One candidate at a time, r2SCAN calculations in the unnamed plane-wave code are used to find which of 13 crystals that contain tellurium reaches an effective electron mass of 0.216 mₑ, to within 0.020 mₑ. For reference, the minimum direct gap of each candidate, known from previous calculations, is tabulated here.

\begin{tabular}{lrr}
\hline
candidate & structure & minimum direct gap (eV) \\
\hline
Zn2SnTe2Se & Cm & 1.0 \\
Cd4HgTe4Se & Imm2 & 0.6 \\
ZnTe2O5 & Pbcn & 2.7 \\
YBiTeO2 & I4mm & 1.8 \\
MgZnCdTe3 & P3m1 & 1.6 \\
Th2TeN2 & I4/mmm & 2.0 \\
Zn2TeSe & I-42d & 1.7 \\
Cd2TeSe & Cm & 0.8 \\
SnPb3Te2Se2 & R3m & 0.6 \\
Ag2SiTe3 & Cmc2\_1 & 0.9 \\
Pb8Te4SeS3 & R-3m & 0.9 \\
NaGa2AgTe4 & I-4 & 1.2 \\
Ca2Zn3Te3Se2 & R3m & 1.0 \\
\hline
\end{tabular}

The selection was guided by earlier results for crystals that contain tellurium, according to which those with a larger minimum direct gap mostly have a larger effective electron mass.

NaGa2AgTe4 is calculated first: 0.139 mₑ. Since the result is too low, Zn2TeSe follows, its minimum direct gap being larger at 1.7 eV. It gives 0.116 mₑ. The result for Zn2TeSe moved away from the target, against the rule of thumb. The minimum direct gap is therefore not all that counts. The search is continued. To raise the value, Th2TeN2 is calculated (minimum direct gap 2.0 eV, larger): 0.566 mₑ. The target corresponds, by a straight line through the two latest results, to a minimum direct gap of about 1.8 eV. YBiTeO2 is closest at 1.8 eV. It gives 0.223 mₑ. This matches the target within the tolerance, and the search ends with this crystal.